A search among films that contain oxygen for a prescribed work function

The target is a work function of 5.5 eV ± 0.1 eV. Among 11 films that contain oxygen, candidates are calculated one by one using PBEsol (unnamed code). The mean nearest-neighbour distance of the candidates, known from previous calculations, is listed below.

```
candidate           crystal structure    film  mean nearest-neighbour distance (Å)
Nb2VWO8(010)                     Cmm2   6.8 Å                                 1.92
Sr2CoCu2S2O2(100)              I4/mmm   7.6 Å                                 2.18
Ba2CoAg2Se2O2(100)             I4/mmm   6.0 Å                                 2.37
HfVO4(001)                       P2_1  14.9 Å                                 1.96
NbO(110)                        Pm-3m  10.9 Å                                 2.06
TiNbO4(010)                      Cmmm   6.8 Å                                 1.91
ZnCdO2(010)                    Pmn2_1  18.3 Å                                 1.99
IrO2(110)                    I4_1/amd   6.8 Å                                 1.92
LiTiO2(11-20)                    R-3m   8.6 Å                                 1.96
NiAsO4(110)                    I4_1md  13.2 Å                                 1.82
Pr2SeO2(11-20)                  P-3m1   3.9 Å                                 2.31
```

Earlier results for films that contain oxygen show that a larger mean nearest-neighbour distance mostly accompanies a smaller work function. This trend guides the choice of candidates. The search starts with NiAsO4(110): 7.0 eV. This is above the target, so the next candidate has a larger mean nearest-neighbour distance: ZnCdO2(010), with a mean nearest-neighbour distance of 1.99 Å. It gives 5.6 eV. This is the crystal that was sought, and the search ends.